Our goal is a density of 10.69 g/cm³ for Pd2Ge (P-62m), within 0.08 g/cm³, and the setting we can change is the share of Pd replaced by Ni. We find it by running PBEsol calculations in VASP 6.6.1. We cannot choose any setting we like here. The only ones we can run are 0, 33.3, 50, 83.3 and 100 %.

To start, we run the calculation at 100 %. It gives 9.10 g/cm³.

A value that is too low at an extreme setting narrows the search a good deal: only the settings on one side are left. Following this, we move on to 50 %. The calculation gives 9.93 g/cm³.

A straight line through the last two runs reaches the target at about 4 %. The nearest setting available is 0 %, and it gives 10.73 g/cm³.

We have reached 10.69 g/cm³ within the tolerance, and the search ends here.